**Pressure required for a target volume per atom of ZnPtO3 (Cmcm)**

Target: a volume per atom of 10.512 Å³ for ZnPtO3 (Cmcm), within 0.030 Å³, set by pressure. Runs use PBE in VASP. The accessible settings are limited to 0, 2, 4 and 6 GPa.

The search begins at 6 GPa, giving 10.328 Å³. The value so far is too low. Since pressure lowers the volume per atom, the next setting is 4 GPa, which gives 10.454 Å³. Moving further in the same direction, a run at 2 GPa gives 10.597 Å³. The search ends without a match. Settings 2 GPa and 4 GPa are neighbours whose results bracket 10.512 Å³, yet both fall outside the tolerance. Closest is 4 GPa, at 10.454 Å³, and a straight line between the two results meets the target near 3.2 GPa.

The following table collects each run described, in chronological order.

```
pressure (GPa)  volume per atom (Å³)
6                             10.328
4                             10.454
2                             10.597
```